Here we search for one setting. What biaxial strain in its plane brings the band gap of PbO (single layer) to 2.95 eV? We accept any result within 0.02 eV. The runs use the unnamed code with r2SCAN+rVV10+SOC. We can only run the calculation at a fixed set of settings. These are 0, +0.75, +1.5 and +3 %.

Our starting point is 0 %. There the value is 3.21 eV. We started at the extreme setting. The value was too high. So we can only move in one direction, and +0.75 % comes next. It gives 3.08 eV. A linear estimate gives about +1.50 %. We pick +1.5 %, the closest available setting. The run gives 2.96 eV. This is close enough to the target of 2.95 eV. We stop here.